**Searching crystals of space group C2/m for a wanted formation energy**

We have 8 crystals of space group C2/m to choose from. We want one with a formation energy of −0.41 eV/atom, give or take 0.06 eV/atom. Each candidate is calculated in turn with PBEsol in VASP.

The mean atomic mass is already known for every candidate. Here it is:

```
candidate  mean atomic mass (u)
In4GeO8                      51
Mg5ZnSe6                     55
ZrHfSn2S8                    64
TaPb2BiO6                    90
V2Co3Cu3                     59
Sc2AlFeO6                    27
TaPt2Te6                    149
MnSbSe2I                     92
```

Earlier results for crystals of space group C2/m link the two properties: a higher mean atomic mass mostly comes with a higher formation energy. This holds for crystals of space group C2/m, and we use it to guide the choice.

We begin with In4GeO8 and get −1.59 eV/atom. That is too low. So next we pick a crystal with a higher mean atomic mass: MnSbSe2I, at 92 u. It gives −0.37 eV/atom. It meets the target within the tolerance. We have found our crystal.